Finding the share of N replaced by P that gives NbN (NiAs type) a set lattice parameter a

VASP 6.6.1 calculations with PBE guide the search. The target is a lattice parameter a of 3.0483 Å for NbN (NiAs type), within 0.0010 Å. We vary the share of N replaced by P. We restrict the search to the settings we can compute, which are 0, 5.56, 12.5 and 25 %.

At 0 % the calculation gives 2.9817 Å. With the first run placed at the extreme end of the range and its result too low, the search could only move in one direction. 5.56 % was therefore tried next, giving 3.0123 Å. We draw a straight line through the last two results. It hits the target near 12.1 %. We run at 12.5 %, the closest setting, and get 3.0481 Å. This lies within the tolerance of the target, so the search ends.